## Which shear strain between [110] and [001] gives the wanted minimum optical phonon frequency for NiSi2 (fluorite)

The minimum optical phonon frequency of NiSi2 (fluorite) should come to 256.57 cm⁻¹, within 1.00 cm⁻¹. I search over the shear strain between [110] and [001], with optB88-vdW in VASP. The available settings are 0, +2.25, +4.5 and +6.75 %, and nothing in between.

Starting point 0 %. Result: 284.19 cm⁻¹. Since the first run sat at an extreme setting and gave too high a value, only one direction is left to search. The next run used +2.25 %. It gave 275.70 cm⁻¹. From a straight line through the last two runs: about +7.3 %. Next run at +6.75 %, the closest I can use. Result: 256.88 cm⁻¹. That is within the tolerance, so I stop here.